The aim of this search is a maximum zone-centre phonon frequency without LO shift of 704.2 cm⁻¹ within 20.0 cm⁻¹ among 11 crystals that contain oxygen. The maximum zone-centre phonon frequency without LO shift of each candidate was calculated individually with optB88-vdW in CP2K. The mean nearest-neighbour distance of each candidate is known from earlier calculations and is listed below.

```
candidate	structure	mean nearest-neighbour distance (Å)
SiGeO4	Cmmm	1.82
CaSnO2	P4mm	2.25
HfSiO4	Cmmm	1.86
WO2	P6_3/mmc	2.05
ZrHfO4	P-4m2	2.07
SnO2	rutile	2.09
AlAuO2	P6_3/mmc	1.99
GeO2	rutile	1.91
Sr2HfO4	I4/mmm	2.17
WO3	P4/nmm	1.83
SrSnO2	P4mm	2.32
```

Earlier results for crystals that contain oxygen show that those with a larger mean nearest-neighbour distance mostly have a lower maximum zone-centre phonon frequency without LO shift. I used this to guide the choice of the next candidate.

For the first candidate, SrSnO2, the calculation gives 353.1 cm⁻¹. To raise the result, I turned to AlAuO2, which has a smaller mean nearest-neighbour distance of 1.99 Å. Its result is 761.6 cm⁻¹. From a linear estimate based on the last two results, the target corresponds to a mean nearest-neighbour distance near 2.04 Å. The closest remaining candidate is WO2, with 2.05 Å. Its result is 715.4 cm⁻¹. The search therefore ends here, with this crystal as the one sought.